This search goes through 13 crystals of three elements looking for a minimum direct gap of 3.25 eV, within 0.10 eV. We run PBE in GPAW on one candidate at a time. Here is the formation energy of every candidate, as found in earlier calculations.

| candidate | formation energy (eV/atom) |
|---|---|
| BiSbSe3 (Cc) | -0.2386 |
| Cu7AuO4 (C2/m) | -0.3115 |
| Zn3Te2Se (P3m1) | -0.5275 |
| Sr2NCl (R-3m) | -1.4234 |
| SiPbO3 (cubic perovskite) | -1.7073 |
| Rb3NbSe4 (I-42m) | -1.0637 |
| B3PN2 (Imm2) | -0.4832 |
| KNbO3 (R3m) | -2.5488 |
| TiSi3O8 (C222) | -2.5694 |
| TlAgTe (Pnma) | -0.2064 |
| Ca3SbN (Pm-3m) | -1.0801 |
| ScAlSb2 (R3m) | -0.2738 |
| Rb3VSe4 (I-42m) | -0.9738 |

For crystals of three elements, past results suggest that a smaller minimum direct gap usually comes with a higher formation energy. We pick candidates with that in mind.

The search opens with Ca3SbN. Its minimum direct gap is 0.46 eV.

The result is below the target, so the next pick has a lower formation energy. That is TiSi3O8, with -2.5694 eV/atom, and it gives 3.22 eV.

This is the one we were looking for, found after two runs.